Goal: among 14 crystals that contain aluminium, find one whose volume per atom is 17.0 Å³, allowing 0.6 Å³ either way. We run PBEsol in VASP 6.6.1 for one candidate at a time.

Known mean atomic mass of the candidates:

```
candidate     structure  mean atomic mass (u)
Al2Ga2AsN3           Pm                    39
AlGa2BN4           P3m1                    29
AlGa3O6              R3                    33
Al3Ga3Sb2As4       P3m1                    69
Zr4MnAl7           Amm2                    51
Hf3TiAl2C2        P-6m2                    83
ZnAl2GeN4            Pm                    31
Al2GaSbAs2        I-4m2                    66
AlCu2Pt             R3m                    87
Al2GaIn3As6        P3m1                    76
ScAlN2            P-6m2                    25
Al3GaBi4          P-43m                   123
Al2SbAs           P-3m1                    63
Al2GaBN4           P3m1                    24
```

For crystals that contain aluminium, earlier results suggest that the mean atomic mass and the volume per atom tend to rise together: a higher mean atomic mass mostly means a larger volume per atom. That guides which candidate to try.

1. First up is Al2GaSbAs2, with a volume per atom of 24.9 Å³.
2. Too high, so the next candidate should have a lower mean atomic mass. We take AlGa3O6 (33 u) and get 9.4 Å³.
3. From the last two results, a straight line suggests a mean atomic mass of about 49 u. Among the remaining crystals, Zr4MnAl7 with 51 u is closest. It gives 17.1 Å³.

This is close enough to the target of 17.0 Å³, so the search ends with this crystal after three runs.